This entry determines, by PBEsol calculations in GPAW, the pressure at which HfO2 (fluorite) attains a volume per atom of 10.49 Å³ within 0.02 Å³. Calculations can be done at 0, 3, 6 and 9 GPa and at no other settings.

The run at 0 GPa comes first and gives 10.71 Å³.

I next try 3 GPa, because the current value is too high and pressure lowers the volume per atom. The run gives 10.60 Å³.

A linear estimate from the last two runs puts the target near 6.0 GPa. I run at 6 GPa, the closest available setting, and get 10.49 Å³.

This is within the tolerance, so I stop here.